**Target volume per atom of V3BiSb (R-3m): scan over biaxial strain in the (0001) plane**

We searched for the biaxial strain in the (0001) plane that brought the volume per atom of V3BiSb (R-3m) to 18.02 Å³, within 0.02 Å³, using PBEsol calculations in CP2K. Calculations were possible only at -0.5, 0, +0.5 and +1 %, so the search was restricted to these settings.

Starting at 0 %, the calculation returned 18.13 Å³. Because stretching a crystal usually gives it more volume, a value that was too high pointed towards -0.5 %. The run at -0.5 % gave 18.02 Å³. With this result inside the tolerance, the search was complete after two runs.